**Looking for the right ionisation energy among sheets that contain zirconium**

The task is to find, among 11 sheets that contain zirconium, a crystal whose ionisation energy is 4.286 eV within 0.050 eV. We use PBEsol in VASP and calculate one candidate after the other. The table below lists the mean nearest-neighbour distance for each candidate, taken from earlier calculations.

| candidate | mean nearest-neighbour distance (Å) |
|---|---|
| ZrPtSe4 | 2.56 |
| Zr2TeSeS2 | 2.62 |
| ZrHfSnSe5S | 2.61 |
| ZrHf4TiS12 | 2.49 |
| ZrBr2 | 2.73 |
| ZrSnSe2S2 | 2.61 |
| ZrHfSnSeS5 | 2.53 |
| Zr2Hf3S10 | 2.53 |
| Zr2Hf2Se5S3 | 2.58 |
| Zr8Te3Se5S8 | 2.61 |
| ZrSn2Se6 | 2.69 |

Earlier results tell us something useful here: among sheets that contain zirconium, the ionisation energy is mostly lower when the mean nearest-neighbour distance is larger. The choice of candidates follows this trend. The first candidate is ZrSnSe2S2, and its ionisation energy comes out as 6.285 eV. The value is too high, so we choose ZrBr2, which has a larger mean nearest-neighbour distance of 2.73 Å. The calculation gives 4.300 eV. That meets the target of 4.286 eV within the tolerance, so this is the crystal we wanted.